Reaching a set mean nearest-neighbour distance in ZrS2 (P2_1/c) by changing the biaxial strain in the (001) plane

Target: a mean nearest-neighbour distance of 2.5527 Å for ZrS2 (P2_1/c), with a tolerance of 0.0030 Å. We vary the biaxial strain in the (001) plane and calculate each case with PBEsol in VASP. The settings we can actually compute are -2.4, -1.2, 0, +1.2 and +2.4 %, and no others.

Run one, at 0 %: 2.5206 Å. The current value is too low, and stretching a crystal usually moves its atoms apart. So the next run uses +1.2 %. The result is 2.5356 Å. Drawing a line through the last two points puts the target near +2.6 %. We take +2.4 %, the closest option, and get 2.5514 Å. The result matches 2.5527 Å within the tolerance, which ends the search after three runs.